**Which of the crystals of space group Im-3 has the lattice parameter a we want?**

Our task is to find, among 12 crystals of space group Im-3, a crystal whose lattice parameter a is 7.978 Å, within 0.030 Å. We use PBE+U in VASP and calculate one candidate after another.

Before we start, the table shows the known mean atomic mass of every candidate.

<table>
<tr><th>candidate</th><th>mean atomic mass (u)</th></tr>
<tr><td>YV4Au3O12</td><td>53.8</td></tr>
<tr><td>EuCu4P12</td><td>45.8</td></tr>
<tr><td>BaMn3Sn4O12</td><td>48.4</td></tr>
<tr><td>Mn4Fe3AgO12</td><td>34.4</td></tr>
<tr><td>CaMn3Co4O12</td><td>31.6</td></tr>
<tr><td>Mn3CdRu4O12</td><td>43.7</td></tr>
<tr><td>SrMn3Sn4O12</td><td>46.0</td></tr>
<tr><td>CaMn4Cr3O12</td><td>30.4</td></tr>
<tr><td>CaMn3Sn4O12</td><td>43.6</td></tr>
<tr><td>CaZr4Mn3O12</td><td>38.1</td></tr>
<tr><td>CaCr3Co4O12</td><td>31.2</td></tr>
<tr><td>NaCr7O12</td><td>28.9</td></tr>
</table>

We can use a trend seen in earlier results for crystals of space group Im-3. Those with a higher mean atomic mass mostly have a larger lattice parameter a, which tells us where to look.

1. We begin with SrMn3Sn4O12, and the result is 7.943 Å.
2. To bring the value up, we go to a crystal with a higher mean atomic mass: BaMn3Sn4O12, at 48.4 u. This gives 7.983 Å.

We have found our crystal, so the search is finished.